Among 15 crystals that contain germanium, you look for an effective hole mass of 4.283 mₑ, with a tolerance of 0.080 mₑ. The calculations run one by one in SIESTA 5.4.2 with AM05.

For each candidate we already know the minimum direct gap from previous calculations, as the table shows.

```
candidate     structure  minimum direct gap (eV)
Cd2GeSnO6            R3                      0.6
TiGeO4          P-42_1m                      1.3
Zn4SiGeO8          P3m1                      2.0
SiGe2SnO8          P3m1                      2.2
HfGeO4          P-42_1m                      2.2
Mg2SiGeO6            Cm                      3.4
Li2GeN2          I4/mmm                      2.3
Si2GeSnO8          Cmm2                      1.9
ZrSi2GeO8          Cmm2                      2.1
TiNiGe     half-Heusler                      1.5
ZrSiGe2O8          P3m1                      2.8
HfSi2GeO8            Cm                      3.6
HfSiGe2O8          P3m1                      2.9
SiGeSn2O8          Pmmm                      0.5
Cu4SiGeS6            P1                      0.5
```

Past results for crystals that contain germanium guide the search. In these crystals a larger minimum direct gap mostly means a larger effective hole mass.

You start with Cd2GeSnO6, which gives 2.099 mₑ. Too low, so you choose HfSiGe2O8, whose minimum direct gap is larger at 2.9 eV. The calculation gives 1.893 mₑ. The rule of thumb fails for HfSiGe2O8, whose result lies further from the target. Other factors besides the minimum direct gap matter, and the search continues. Since the value falls short of the target, HfSi2GeO8 comes next, with a larger minimum direct gap of 3.6 eV. It gives 4.308 mₑ. The value is close enough to 4.283 mₑ, so this crystal is the answer.